One of 11 crystals that contain antimony is to be found whose Young's modulus is 77 GPa, to within 5 GPa. LDA calculations in Quantum ESPRESSO treat one candidate at a time. Known mean nearest-neighbour distances of the candidates, from earlier calculations:

| candidate | structure | mean nearest-neighbour distance (Å) |
|---|---|---|
| La4SbAs3 | Pm-3m | 3.08 |
| AlSb | zinc blende | 2.64 |
| GaSb | zinc blende | 2.62 |
| Al2SbAs | R3m | 2.50 |
| Al4Sb3As | P-43m | 2.54 |
| Mg2AgSb | Heusler | 2.97 |
| K2Mg2SbP | Imma | 2.91 |
| BSb | zinc blende | 2.25 |
| Al2InSb3 | I-4m2 | 2.67 |
| Al4SbAs3 | P-43m | 2.48 |
| AlB2SbP2 | P3m1 | 2.10 |

For crystals that contain antimony, a larger mean nearest-neighbour distance has mostly gone with a lower Young's modulus in earlier results, and the choice follows this.

The search starts with Mg2AgSb, which gives 61 GPa. The result is below the target. A smaller mean nearest-neighbour distance is needed, so K2Mg2SbP (2.91 Å) comes next and gives 44 GPa. K2Mg2SbP does not follow the guide, as its result moved away from the target. So more than mean nearest-neighbour distance matters, and the search continues. Since the value is too low, the next candidate has a smaller mean nearest-neighbour distance: Al2InSb3, with 2.67 Å. Result: 70 GPa. The last two results give a linear estimate of about 2.61 Å for the mean nearest-neighbour distance. Among the rest, GaSb (2.62 Å) is nearest. It gives 83 GPa. Since the value is too high, the next candidate has a larger mean nearest-neighbour distance: AlSb, with 2.64 Å. Result: 77 GPa. This crystal meets the target 77 GPa, and the search ends.